Which biaxial strain in the (001) plane gives Pt3W (I4/mmm) the wanted density

At what biaxial strain in the (001) plane does the density of Pt3W (I4/mmm) reach 20.86 g/cm³, within 0.02 g/cm³? Calculations with PBE in the unnamed plane-wave code answer this. The settings that can be computed are -2.25, -1.5, -0.75 and 0 %.

The search starts at -0.75 %. The result there is 20.72 g/cm³.

So far the result is too low. Since stretching a crystal usually lowers its density, the search moves to -1.5 %. The value there is 20.85 g/cm³. That is within the allowed distance from 20.86 g/cm³. The search is complete.